**Setting the density of Al2GaInN4 (P-6m2) through the pressure**

Take Al2GaInN4 (P-6m2). We change its pressure until the density is 5.47 g/cm³, within 0.01 g/cm³. The calculations are PBEsol, done in VASP. Nothing between the listed points is computed. The available settings are 0, 2, 4, 6 and 8 GPa.

We start at 0 GPa. The result is 5.28 g/cm³. The value came out too low. What we know is that pressure raises the density. So 2 GPa is the sensible next step. It gives 5.34 g/cm³.

Use the last two points for a linear estimate. That gives about 6.3 GPa. The available setting nearest to it is 6 GPa, with 5.45 g/cm³. The value improved but has not reached the target. So we continue to 8 GPa, which gives 5.51 g/cm³. We have bracketed 5.47 g/cm³ between 6 GPa and 8 GPa. There is no setting between these two. Neither result is close enough. The best we have is 6 GPa, at 5.45 g/cm³. Interpolating linearly, the target would sit at about 6.7 GPa.